## Finding the share of Ti replaced by Sn that gives BaSr2Ti3O9 (P-3m1) the wanted longitudinal speed of sound

The target was a longitudinal speed of sound of 6.5 km/s for BaSr2Ti3O9 (P-3m1), with a tolerance of 0.1 km/s, and the setting to find was the share of Ti replaced by Sn. All runs used rigid-ion Morse in LAMMPS 22 Jul 2025. I was limited to runs at 0, 33.3, 66.7 and 100 %, so no intermediate settings were tried.

At 33.3 %, the first result was 7.0 km/s.

The value was above the target, but a single run gave no direction, so I tried 66.7 % as well. That gave 6.7 km/s.

Drawing a straight line through the last two results put the target at roughly 89 %, so I ran the closest available setting, 100 %. It gave 6.5 km/s.

That matched the target of 6.5 km/s within the tolerance, so I stopped.